This section looks for one among 8 crystals that contain sulfur with a minimum direct gap of 1.0 eV, within 0.1 eV. Candidates are calculated one at a time with PBE in GPAW 26.7.0. Before these calculations, the structures were relaxed with r2SCAN. The candidates and their known values of mean atomic mass are shown below.

```
candidate   structure  mean atomic mass (u)
Pb2TeS           Pmm2                 143.5
MgZn3S4            Pm                  43.6
Na3LiZn2S4       Imm2                  33.5
TiP2S6           Fdd2                  33.6
Zn4CdS5          P3m1                  53.4
MgPbS2           Pmmn                  73.9
AlAgS2          I-42d                  49.7
Cd3Pb3SeS5       P3m1                  99.8
```

For crystals that contain sulfur, a higher mean atomic mass mostly goes with a smaller minimum direct gap. The search uses this as a guide. The search starts with Na3LiZn2S4. It gives 1.6 eV. This lies above the target. A crystal with a higher mean atomic mass is tried next: MgPbS2, at 73.9 u. The result is 1.6 eV. This is too high. So the next candidate should have a higher mean atomic mass. It is Cd3Pb3SeS5, with a mean atomic mass of 99.8 u. It gives 0.9 eV. This crystal fits. Three runs were made in all.